Finding a target minimum direct gap among crystals of four elements

The task is to find, among 12 crystals of four elements, one with a minimum direct gap of 4.250 eV, to within 0.090 eV. Each candidate is calculated separately with PBE in VASP 6.6.1. Values of the volume per atom for all candidates, known from earlier calculations, are given here.

```
candidate   structure  volume per atom (Å³)
LaNbPb2O6        C2/m                 15.86
Cs5SrCaP3       I-4m2                 39.22
AlGaAsP          Pmm2                 22.19
K2ZrZnO4        F-43m                 22.53
HfTiPt2S8        C2/m                 20.89
AlGaIn2P4         R3m                 23.56
Zr2InAgO6       I-42m                 13.23
Au2GePbSe4        I-4                 29.11
NbInGe2O6        Amm2                 14.77
Ga2B3As2N3         Cm                 11.28
MgZrB2O6          R-3                 10.16
AlGa7As7P          Cm                 23.33
```

Within crystals of four elements, the minimum direct gap has mostly been smaller where the volume per atom is larger, according to earlier results. This rule, limited to crystals of four elements, steers the choice of candidates.

For Zr2InAgO6, the first candidate, the calculated minimum direct gap is 1.121 eV. Because this is too low, we try MgZrB2O6, which has a smaller volume per atom (10.16 Å³), and obtain 4.303 eV. With this result the search is complete, and this is the crystal that was looked for.